Choosing the pressure for a desired mean nearest-neighbour distance in W (bcc)

At which pressure does the mean nearest-neighbour distance of W (bcc) come to 2.7512 Å, within 0.0010 Å? This is determined here with PBE calculations carried out in CP2K. The calculations are possible at the settings 0, 2, 4 and 8 GPa and at no others.

The initial run is made at 2 GPa and gives 2.7449 Å.

Pressure usually brings the atoms closer together, as is known from physics. With the current value too low, this fixes the side on which the next setting lies, and 0 GPa was therefore run. Its result was 2.7509 Å.

The value now agrees with the target of 2.7512 Å within the tolerance, and the search is complete after two runs.